Screening point defects in crystals that contain zirconium for a target defect formation energy

The aim here is to find which of 12 point defects in crystals that contain zirconium has a defect formation energy of 14.04 eV within 0.20 eV, calculating the defect formation energy with MACE-MPA-0 in MACE 0.3.16 for one candidate at a time. Earlier calculations give the outward shift of the neighbours of every candidate, and these values are collected in the following table.

```
candidate   crystal structure                                                      defect  mean outward shift of neighbours (Å)
BaZrO3                 I4/mcm                   O vacancy (site 1 of 2), cell of 29 atoms                                  0.06
ZrTaNb2Si8               C222  Si vacancy (next to 3 Nb, 9 Si and 2 Zr), cell of 35 atoms                                 -0.02
ZrHfTiN3                 P3m1         N vacancy (next to 3 Ti and 3 Zr), cell of 23 atoms                                  0.05
Zr3TiC4                 Pm-3m                         Ti-on-Zr antisite, cell of 32 atoms                                 -0.05
Sr2ZrRuO6                I4/m                                Sr vacancy, cell of 29 atoms                                  0.06
Zr2HfSiO8                Cmm2                  Zr vacancy (site 2 of 2), cell of 23 atoms                                  0.14
ZrCdN2                   R-3m                         Cd-on-Zr antisite, cell of 28 atoms                                  0.17
ZrTiVN3                  P3m1          N vacancy (next to 3 Ti and 3 V), cell of 23 atoms                                  0.08
Zr3Hf3CN5                P2/m                   N vacancy (site 3 of 3), cell of 23 atoms                                  0.02
ZrHfCN                   P3m1                           C-on-N antisite, cell of 36 atoms                                  0.00
Zr2SnC               P6_3/mmc                                Sn vacancy, cell of 31 atoms                                  0.00
ZrTi5N6                  C2/m         N vacancy (next to 5 Ti and 1 Zr), cell of 35 atoms                                  0.08
```

The choice of candidates was guided by a trend seen earlier for point defects in crystals that contain zirconium: where the outward shift of the neighbours is larger, the defect formation energy is mostly higher as well. For the O vacancy in BaZrO3, the first candidate, the calculated defect formation energy is 6.07 eV. To raise the value, the search moves to a larger outward shift of the neighbours and takes the Zr vacancy in Zr2HfSiO8 (0.14 Å), which gives 13.99 eV. The value is close enough to 14.04 eV to identify this crystal as the one sought, after two runs.